# Search among crystals of the Cu3Au type for a set maximum atomic spin moment

Target: a maximum atomic spin moment of 7.35 μB, within 0.30 μB, for one of 9 crystals of the Cu3Au type. Calculations are done one at a time with LDA in PySCF. Geometries come from an earlier relaxation with PBEsol.

Earlier calculations give the density of states near the Fermi level of each candidate:

```
candidate  DOS within 0.2 eV of the Fermi level (states/eV per atom)
Fe3Ge                                                            0.8
Ni3Pt                                                            1.6
Fe3Pt                                                            1.1
Mn3Pt                                                            1.2
FeNi3                                                            0.7
FeCo3                                                            1.0
GdSn3                                                            0.5
GdPt3                                                            0.7
GdIr3                                                            1.0
```

Guide for the choice: in earlier results for crystals of the Cu3Au type, a higher density of states near the Fermi level mostly comes with a smaller maximum atomic spin moment.

First candidate: Fe3Ge, with a maximum atomic spin moment of 2.19 μB. The result is below target. Next comes GdSn3, whose density of states near the Fermi level is lower at 0.5 states/eV per atom, and it gives 7.18 μB. It meets the target of 7.35 μB. This is the crystal sought.